Finding a crystal with a set change in volume per atom among point defects in crystals that contain tin

One of 10 point defects in crystals that contain tin is wanted whose change in volume per atom is -2.183 % within 0.100 %. The change in volume per atom comes from SG4 runs in VASP 6.6.1, one crystal per run.

The candidates and their distances to the site's neighbours, as obtained in earlier calculations:

| candidate | crystal structure | defect | mean distance to neighbours (Å) |
|---|---|---|---|
| CdAg2SnSeS3 | Cm | 16.7% Cl | 2.81 |
| CuAgHgSnTe4 | I-4 | Pd-doped, cell of 40 atoms | 2.58 |
| SrSnO3 | Imma | Ge-doped, cell of 30 atoms | 1.94 |
| Ca3SnO | Pm-3m | 25% Bi | 3.43 |
| Cu2ZnSnSe4 | I-42m | Hf-doped, cell of 40 atoms | 2.53 |
| ZnHgSn2Sb4 | I-4 | In-doped, cell of 32 atoms | 2.81 |
| CuSn | NiAs type | Sb-doped, cell of 32 atoms | 2.67 |
| CdAg2SnSe2S2 | Fmm2 | O-doped, cell of 32 atoms | 2.24 |
| Au5Sn | R32 | Ca-doped, cell of 24 atoms | 2.96 |
| ZnSnP2 | I-42d | Pd-doped, cell of 32 atoms | 2.31 |

Among point defects in crystals that contain tin, a larger distance to the site's neighbours has mostly gone with a larger change in volume per atom in earlier results, and the search uses this.

1. The first candidate is Pd-doped CuAgHgSnTe4, with a change in volume per atom of 0.371 %.
2. Too high, so next comes a crystal with a smaller distance to the site's neighbours: Ge-doped SrSnO3, at 1.94 Å. It gives -2.732 %.
3. Too low, so next comes a crystal with a larger distance to the site's neighbours: O-doped CdAg2SnSe2S2, at 2.24 Å. It gives -2.465 %.
4. The linear estimate is a distance to the site's neighbours of about 2.56 Å. Of the remaining candidates, Hf-doped Cu2ZnSnSe4 comes closest with 2.53 Å, and it gives -0.283 %.
5. A straight line through the last two results gives a target distance to the site's neighbours of about 2.28 Å. Pd-doped ZnSnP2, at 2.31 Å, is the closest one left and yields -2.244 %.

After five runs, Pd-doped ZnSnP2 gives -2.244 %, which meets the target.